To find a lattice parameter a of 4.4452 Å, within 0.0300 Å, among 8 crystals of space group R3m, we evaluate the candidates one at a time with PBE+D3 in VASP.

The known mean atomic mass of the candidates is collected in the following table.

```
candidate,mean atomic mass (u)
Be3CdSeS3,39.3
MgZnO2,30.4
AlInP2,50.9
AlBPN,20.7
Zn2SeS,60.4
Al2GaInSb4,90.7
MgSiN2,20.1
ZnBe3SeS3,33.4
```

For crystals of space group R3m, earlier results link a higher mean atomic mass to a larger lattice parameter a in most cases, and the search relies on this link.

First in line is ZnBe3SeS3, with a calculated lattice parameter a of 3.5646 Å.

To raise the result, the next candidate is Al2GaInSb4, whose mean atomic mass of 90.7 u is higher. It gives 4.4429 Å.

This matches the target of 4.4452 Å, and the search stops after two runs.